The search concerns Al3Ga2As3P2 (Cm) and asks which biaxial strain in the (001) plane brings its mean nearest-neighbour distance to 2.440 Å, within 0.002 Å. The answer is obtained from PET-OMat-S calculations in UPET 0.3.1. Calculations are available only at 0, +1.2, +2.4 and +3.6 %.

A first calculation at 0 % yields 2.418 Å. So far the result is too low. It is known that stretching a crystal usually moves its atoms apart. The search therefore moves to +2.4 %, and the result there is 2.440 Å. With 2.440 Å at +2.4 %, the target is met. In total, two runs were needed.